The task: find which of 8 aluminium-doped crystals that contain nitrogen reaches a maximum gap near the Fermi level of 3.827 eV, within 0.090 eV, calculating one candidate at a time with LDA in VASP 6.6.1.

The table lists the distance to the site's neighbours of each candidate from earlier calculations.

```
candidate   crystal structure                                                                 defect  mean distance to neighbours (Å)
Zn4Si3GeN8                P-4                                             Al-doped, cell of 32 atoms                            1.907
Si3Ge3N8                   Pm                                             Al-doped, cell of 28 atoms                            1.819
Sc3In2N5                 Immm                                             Al-doped, cell of 30 atoms                            2.141
Ge3Sn3N8                   Pm                                             Al-doped, cell of 28 atoms                            1.848
BN                          –                                      Al-doped, sheet, cell of 32 atoms                            1.718
GaN                    Cmc2_1  Al-doped, +1.2% biaxial strain in the (11-20) plane, cell of 32 atoms                            1.898
ZnSiN2                   P3m1                                             Al-doped, cell of 36 atoms                            1.863
GaIn3N4                    Pm                                             Al-doped, cell of 32 atoms                            1.926
```

Earlier results for aluminium-doped crystals that contain nitrogen show that those with a larger distance to the site's neighbours mostly have lower values of maximum gap near the Fermi level. This guides the choice.

1. The first candidate is Al-doped GaIn3N4, with a maximum gap near the Fermi level of 0.232 eV.
2. Too low. Moving to a smaller distance to the site's neighbours, the next candidate is Al-doped Si3Ge3N8 (1.819 Å), which yields 3.307 eV.
3. The value is too low, so Al-doped BN is tried next for its smaller distance to the site's neighbours of 1.718 Å. It gives 3.879 eV.

This is the crystal that was looked for, and the search ends.